Tuning the density of ScN (rock salt) by adjusting the share of Sc replaced by Al

We set out to find which share of Sc replaced by Al gives ScN (rock salt) a density of 4.19 g/cm³, within 0.02 g/cm³, by calculating with PBEsol in Quantum ESPRESSO. Only certain settings are open to the calculations here, namely 0, 25, 50, 75 and 100 %.

Starting at 75 %, we obtain 4.12 g/cm³.

The value falls short of the target. With only one point, the direction is not yet clear, so we try 25 % next, which yields 4.28 g/cm³.

A linear estimate from the last two runs points to roughly 53 %, so the next run is at 50 %, the nearest available, giving 4.18 g/cm³.

That is within the tolerance, so the search stops here.